**Finding a crystal with a set effective electron mass among crystals that contain arsenic**

Among 12 crystals that contain arsenic, one with an effective electron mass of 0.35 mₑ is sought. The tolerance is 0.02 mₑ. Calculations use r2SCAN+D3(BJ) in VASP 6.6.1 and cover one candidate per run.

Known values of the minimum direct gap from earlier calculations are listed for all candidates.

| candidate | structure | minimum direct gap (eV) |
|---|---|---|
| Al2SbAs | P-4m2 | 1.1 |
| As2S3 | P2_1/c | 2.4 |
| Al3In2As5 | R3m | 1.3 |
| BAs | zinc blende | 3.5 |
| GaBAsN | Amm2 | 2.0 |
| MgGeAs2 | I-42d | 1.3 |
| BiAsTe2Se | R3m | 0.4 |
| AlGa4As4N | I-4m2 | 0.7 |
| MgSiAs2 | I-42d | 1.5 |
| AlGa4As4P | I-4m2 | 1.5 |
| AlIn2As2P | I-4m2 | 1.2 |
| Ag6AsPS6 | R3 | 1.9 |

Guide for the search: earlier results for crystals that contain arsenic. In these, the effective electron mass is mostly larger where the minimum direct gap is larger. Run 1: Al2SbAs. Result: 0.19 mₑ. The last result is too low. A crystal with a larger minimum direct gap is next. This is MgSiAs2, with a minimum direct gap of 1.5 eV. It gives 0.34 mₑ. This crystal is the one sought. The search ends after two runs.